# Matching a set effective hole mass within crystals that contain tellurium

The task is to find, among 14 crystals that contain tellurium, the one with an effective hole mass of 1.95 mₑ within 0.06 mₑ. Calculations with r2SCAN in VASP 6.6.1 treat the candidates one by one. Each candidate already has a calculated minimum direct gap from earlier work, listed here:

```json
[
  {"candidate": "Mg3Zn3Te5S", "structure": "P3m1", "minimum direct gap (eV)": 1.866},
  {"candidate": "MgCdTe2", "structure": "R3m", "minimum direct gap (eV)": 1.833},
  {"candidate": "Al2TeS2", "structure": "I4_1md", "minimum direct gap (eV)": 3.265},
  {"candidate": "Cd5Te4Se", "structure": "Imm2", "minimum direct gap (eV)": 0.998},
  {"candidate": "AlGaTeS2", "structure": "Pmm2", "minimum direct gap (eV)": 2.727},
  {"candidate": "NaLiY2Te4", "structure": "Cm", "minimum direct gap (eV)": 1.399},
  {"candidate": "MgZnHgTe3", "structure": "Cm", "minimum direct gap (eV)": 1.249},
  {"candidate": "SrMgTe2", "structure": "R-3m", "minimum direct gap (eV)": 2.723},
  {"candidate": "Zn5TeS4", "structure": "I-4m2", "minimum direct gap (eV)": 1.708},
  {"candidate": "ZnAlSbTe", "structure": "R3m", "minimum direct gap (eV)": 1.613},
  {"candidate": "Ge2Sb2Te3S2", "structure": "Cm", "minimum direct gap (eV)": 0.426},
  {"candidate": "Hf2TeN2", "structure": "Immm", "minimum direct gap (eV)": 1.193},
  {"candidate": "MgPb2TeSe2", "structure": "I4/mmm", "minimum direct gap (eV)": 1.390},
  {"candidate": "NaInTe2", "structure": "I4/mcm", "minimum direct gap (eV)": 1.155}
]
```

In earlier results for crystals that contain tellurium, the effective hole mass is mostly larger when the minimum direct gap is larger. The candidates are chosen with this in mind. The search starts with MgCdTe2, whose effective hole mass comes out at 0.32 mₑ. The value is too low, so AlGaTeS2, with a larger minimum direct gap of 2.727 eV, comes next and gives 1.93 mₑ. This crystal meets the target of 1.95 mₑ, so no further candidate follows.